Which strain along [001] under uniaxial stress gives In5SbP4 (I-4m2) a volume per atom of 27.497 Å³, within 0.010 Å³, is determined here by calculations with PET-MAD-S 1.6 in UPET. Runs could be performed at -1.5, -0.75, 0, +0.75 and +1.5 % and at no other settings.

The search begins at −1.5 %, which gives 27.266 Å³. The value so far was too low. Since stretching a crystal usually gives it more volume, the next run moved to −0.75 %, which gave 27.323 Å³.

Drawing a straight line through the last two results puts the target near +1.54 %, so the next run is at +1.5 %, the closest setting available. It gives 27.491 Å³. With 27.491 Å³ at +1.5 %, the search ends after three runs.